The goal is an in-plane stress of -5.287 GPa for Nb3Al2Mo3 (R32), within 0.700 GPa, by adjusting the biaxial strain in the (0001) plane. The runs below were done with PBEsol in VASP. Of all the settings one might want, only -2, -1, +1 and +2 % can actually be computed.

The first run, at +2 %, gives 5.690 GPa.

The value so far is too high. Since more stretching needs more tensile stress, the next setting to try is +1 %, which gives 2.988 GPa.

Drawing a straight line through the last two points puts the target near -2.1 %. I used -2 %, the closest available setting, and got -6.844 GPa.

Going between -2 % and +1 %, where the target must lie, the run at -1 % gives -3.268 GPa.

Between the neighbouring settings -2 % and -1 % the result passes through -5.287 GPa, but neither run lands within tolerance, so no setting qualifies. The nearest is -2 %, giving -6.844 GPa. A linear estimate between the two places the target near -1.6 %.